Target: a band gap of 0.851 eV, within 0.060 eV. Candidates: 11 films with (0001) faces. Each is calculated in turn with PBEsol, using Quantum ESPRESSO.

Known mean nearest-neighbour distances of the candidates, from earlier calculations:

| candidate | crystal structure | film | mean nearest-neighbour distance (Å) |
|---|---|---|---|
| Rb3Sb(0001) | P6_3/mmc | 22.3 Å | 3.6672 |
| AlIn2(0001) | – | 7 Å, In at the surface | 2.8236 |
| KMo3Te3(0001) | P6_3/m | 6.8 Å | 2.7749 |
| Te(0001) | P3_121 | 6.0 Å | 3.0297 |
| BaPb3(0001) | R-3m | 5.7 Å | 3.3053 |
| TaGe2(0001) | P6_222 | 13.5 Å | 2.6077 |
| AlP(0001) | R-3m | 6.6 Å | 2.2486 |
| LiNbO3(0001) | R-3 | 4.7 Å | 1.8983 |
| V3S4(0001) | P6_3/m | 6.4 Å | 2.2297 |
| In2S3(0001) | R-3c | 11.7 Å | 2.5561 |
| Sr3AlN3(0001) | P6_3/m | 10.7 Å | 2.1492 |

Since earlier results for films with (0001) faces mostly pair a larger mean nearest-neighbour distance with a smaller band gap, the search is guided by the mean nearest-neighbour distance. For LiNbO3(0001), the first candidate, the band gap is 4.089 eV. The result is above the target. A larger mean nearest-neighbour distance is needed, so BaPb3(0001) (3.3053 Å) comes next and gives 0.000 eV. A straight line through the last two results puts the target at a mean nearest-neighbour distance of about 3.0125 Å. Of those left, Te(0001) (3.0297 Å) is nearest and gives 0.532 eV. The last two results give a linear estimate of about 2.8644 Å for the mean nearest-neighbour distance. Among the rest, AlIn2(0001) (2.8236 Å) is nearest. It gives 0.000 eV. Here the rule of thumb fails: AlIn2(0001) moved the result away from the target. Mean nearest-neighbour distance is not the whole story. The search goes on. Since the value is too low, the next candidate has a smaller mean nearest-neighbour distance: In2S3(0001), with 2.5561 Å. Result: 0.830 eV. This matches the target of 0.851 eV, so this crystal is the one sought. The search ends after five runs.